# Search among crystals with the half-Heusler structure for a specified maximum zone-centre phonon frequency without LO shift

This entry records the search for a crystal, among 9 crystals with the half-Heusler structure, with a maximum zone-centre phonon frequency without LO shift of 305 cm⁻¹, within 5 cm⁻¹. The maximum zone-centre phonon frequency without LO shift is calculated with PET-OMat-S in UPET 0.3.1, one candidate at a time. The following table lists the bulk modulus of the candidates, taken from previous calculations.

| candidate | bulk modulus (GPa) |
|---|---|
| TaNiSi | 196.5 |
| RuMoSi | 216.4 |
| HfPdGe | 129.3 |
| VFeBi | 144.1 |
| ZrPtGe | 141.1 |
| MgAgSn | 53.1 |
| BaSrGe | 22.9 |
| ZnCuP | 89.0 |
| ZrNiGe | 139.0 |

For crystals with the half-Heusler structure, previous results show a tendency for the maximum zone-centre phonon frequency without LO shift to be higher where the bulk modulus is higher. This is used to guide the search. Calculated first, VFeBi gives a maximum zone-centre phonon frequency without LO shift of 236 cm⁻¹. Too low. The search turns to RuMoSi, whose bulk modulus of 216.4 GPa is higher, and finds 306 cm⁻¹. The result is within the tolerance, and the search ends with this crystal.